**Searching among crystals of space group R-3m that contain palladium for a target density**

Among 11 crystals of space group R-3m that contain palladium, we look for a density of 9.740 g/cm³, within 0.400 g/cm³. The density of each candidate is calculated in turn, with MACE-MPA-0 in MACE 0.3.16.

The table below lists the mean atomic mass of each candidate, which is already known.

```
candidate   mean atomic mass (u)
CoPdPt2Si8                    65
Li2Pd3SO8                     35
Pd6GeBi                      115
BaPd4O8                       53
Co5Pd2                        73
PdPt                         151
Co2Ni4Pd                      66
AuPd                         152
InAgAuPd                     132
Pd2Pt3                       160
Co2NiPd                       71
```

For crystals of space group R-3m that contain palladium, earlier results give a useful rule: the mean atomic mass and the density mostly rise together, so a higher mean atomic mass points to a higher density. We let this guide the search.

The first candidate is Pd2Pt3, and its density comes out as 17.084 g/cm³. Since we are above the target, we move to a lower mean atomic mass. The candidate is Co5Pd2 (73 u), and it gives 9.707 g/cm³. That is within the tolerance, so this crystal is the one we wanted.